The task: find, among 11 crystals that contain nitrogen, a crystal whose band gap is 4.73 eV, within 0.20 eV. Each candidate gets its own PBE+D3(BJ) calculation in CP2K 2026.2. Before these calculations, we relax the crystal structures with PBE.

Our starting point is the mean atomic mass of each candidate, listed below.

| candidate | structure | mean atomic mass (u) |
|---|---|---|
| AlGa2N3 | Imm2 | 34.7 |
| Si3N4 | P31c | 20.0 |
| GaInAsN | R3m | 68.4 |
| Al2Ga2AsN3 | P3m1 | 38.8 |
| Si2GeN4 | spinel | 26.4 |
| AlGaPN | R3m | 35.4 |
| MgSiN2 | Pna2_1 | 20.1 |
| BaZnNF | P4/nmm | 58.9 |
| Ga3AsN2 | I-4m2 | 52.0 |
| Cs2Zn3SN2 | P6/mmm | 65.3 |
| Cs2Zn3TeN2 | P6/mmm | 77.2 |

Earlier results for crystals that contain nitrogen show that those with a higher mean atomic mass mostly have a smaller band gap. We use this to guide the choice.

We start with AlGaPN, whose band gap comes out at 0.00 eV. Too low. A lower mean atomic mass should help, so we try MgSiN2 (20.1 u) and get 3.95 eV. The value is too low. Next comes Si3N4, whose mean atomic mass of 20.0 u is lower, and it gives 4.72 eV. That value matches the target, 4.73 eV, and the search ends after three runs.